Searching among crystals that contain tantalum for a target formation energy

Here the search runs over 10 crystals that contain tantalum, seeking a formation energy of −0.2697 eV/atom within 0.0300 eV/atom. We compute one candidate at a time, with rev-vdW-DF2 in VASP. The table below gives the known mean atomic mass of each candidate.

```
candidate,structure,mean atomic mass (u)
TiTaCN,R3m,64
Ta3ReS8,P-6m2,82
TiTaS4,P-3m1,60
TaSnTe2S2,P-6m2,103
Ta2P3,P-6m2,91
Ta3WSe7S,P3m1,109
TaSnS4,P-6m2,71
TaMo3Se8,Pmm2,92
TaSnSe4,P2/m,103
TaMoO4,Pm,57
```

For crystals that contain tantalum, previous results suggest that the formation energy is mostly higher where the mean atomic mass is higher. The choice is guided by this.

For the first candidate, Ta2P3, the calculation gives −0.6612 eV/atom.

That is too low, so next we take a crystal with a higher mean atomic mass: TaSnTe2S2, whose mean atomic mass is 103 u. It gives −0.2842 eV/atom.

This is the crystal we were looking for, and the search ends here.